Which of 10 crystals of space group P-62m has a refractive index of 1.58, within 0.01, is determined by calculating the refractive index for one candidate at a time with PBEsol in VASP.

Earlier calculations give the minimum direct gap of every candidate, as listed in the following table.

| candidate | minimum direct gap (eV) |
|---|---|
| Mg2SnF6 | 4.08 |
| LiO | 2.84 |
| Sr2H3NO6 | 3.21 |
| BaF2 | 6.35 |
| RbO | 2.02 |
| NaO | 2.27 |
| ThCs2F6 | 6.49 |
| SrF2 | 6.77 |
| CsO | 1.99 |
| KO | 2.23 |

A trend is known from earlier results for crystals of space group P-62m: a larger minimum direct gap mostly goes with a lower refractive index. It is applied here to guide the choice. For Mg2SnF6, the first candidate, a refractive index of 1.61 is obtained. As the last value lies above the target, ThCs2F6, with a larger minimum direct gap of 6.49 eV, follows. It yields 1.60. A larger minimum direct gap is sought because the last value is too high. The candidate SrF2 (6.77 eV) is taken and gives 1.57. The crystal sought is thereby found, and no further candidates are examined.